Search over pressure for a given lattice parameter c of LiBC (P6_3/mmc)

This part of the data set records a search for the pressure that brings the lattice parameter c of LiBC (P6_3/mmc) to 6.5879 Å, to within 0.0200 Å, using calculations with PBEsol in VASP. Calculations in this data set can be run only at 0, 3, 6 and 12 GPa, and no intermediate settings are available.

Starting at 0 GPa, the value obtained is 6.9495 Å. The result up to here was too high. Given that pressure usually shortens the lattice parameters, the appropriate next setting was 6 GPa, and it gave 6.7507 Å. A straight line through the last two runs reaches the target at about 10.9 GPa. The nearest available setting is 12 GPa, and the run there gives 6.5810 Å. With this the search was complete, since the result is within the tolerance.